### Finding a wanted band gap within crystals of space group P3m1 that contain sulfur

This search looked for a band gap of 2.48 eV, within 0.07 eV, among 12 crystals of space group P3m1 that contain sulfur. The band gap was computed candidate by candidate with revPBE in GPAW. The calculations used structures relaxed beforehand with PBEsol.

The candidates and their known mean atomic masses are listed below.

```
candidate  mean atomic mass (u)
MgZn2S3                   41.87
MgZn2HgS4                 60.49
MgZnHgS3                  64.41
CdZnS2                    60.48
Zn4SeS3                   54.58
Mg3TeSeS                  51.92
ZnHgSeS                   94.25
GaCuSO                    45.33
Zn3TeSeS                  72.46
Hg2SeS                   128.05
ZnHgS2                    82.52
Hg3TeSeS                 140.07
```

For crystals of space group P3m1 that contain sulfur, earlier results indicated that the band gap was mostly smaller when the mean atomic mass was higher. Candidates were picked on that basis.

The search began with GaCuSO, which gave 0.00 eV. Below target, so the search moved to a lower mean atomic mass: MgZn2S3 (41.87 u) gave 2.48 eV. With this result inside the tolerance, the crystal was identified and no further candidates were examined. The search used two runs.